### LiAu (CsCl type): finding the right biaxial strain in the (111) plane for a target volume per atom

Looking for the biaxial strain in the (111) plane that puts the volume per atom of LiAu (CsCl type) at 15.007 Å³ to within 0.050 Å³, using AM05 calculations in SIESTA. The available settings are limited to 0, +1, +2 and +3 %, and the answer must be sought among these.

The first run, at +2 %, gives 14.860 Å³. +3 % is the next setting to try, since the current value is too low and stretching a crystal usually gives it more volume. It comes out at 15.101 Å³. No setting hits the target. +2 % and +3 % are neighbours and their results bracket 15.007 Å³, yet both miss the tolerance. Best of the two is +3 % with 15.101 Å³. Interpolating linearly, the target would be reached at about +2.6 %.